Which of 11 crystals of space group P3m1 that contain selenium has a formation energy of -0.56 eV/atom, within 0.02 eV/atom? The formation energy is calculated with PBE+D3(BJ) in GPAW, one candidate at a time. Values of volume per atom, known from earlier calculations, are as follows for each candidate.

```
candidate,volume per atom (Å³)
ReMoSe2S2,18.11
Ti3VSe3S5,18.93
TaNbSeS3,19.40
HfReSe2S2,20.62
V2TeSe3,20.02
TiVSeS3,18.08
Mo2TeSe3,20.67
VMoSe3S,18.80
Sn4Te4SeS3,26.46
PtSn2SeS5,21.17
VMo3Se4S4,18.30
```

The choice is guided by a trend seen in earlier results for crystals of space group P3m1 that contain selenium: where the volume per atom is larger, the formation energy is mostly higher.

We start with TaNbSeS3, which gives -1.10 eV/atom. The value is too low. Moving to a larger volume per atom, we calculate Sn4Te4SeS3, whose volume per atom is 26.46 Å³, and obtain -0.24 eV/atom. The last value is too high. Choosing a smaller volume per atom leads to Mo2TeSe3, with a volume per atom of 20.67 Å³, which gives -0.57 eV/atom. This crystal is the one sought, and the search ends.